The question here is at which pressure the volume per atom of KNbSe3 (R3m) reaches 25.33 Å³, to within 0.10 Å³. We answer it with r2SCAN calculations in GPAW. The set of possible runs is fixed: 0, 1.5, 3 and 4.5 GPa.

The first run, at 3 GPa, gives 25.94 Å³.

As pressure lowers the volume per atom, and the result so far is too high, 4.5 GPa is tried next. It yields 25.33 Å³.

The result lies within the tolerance, which ends the search after two runs.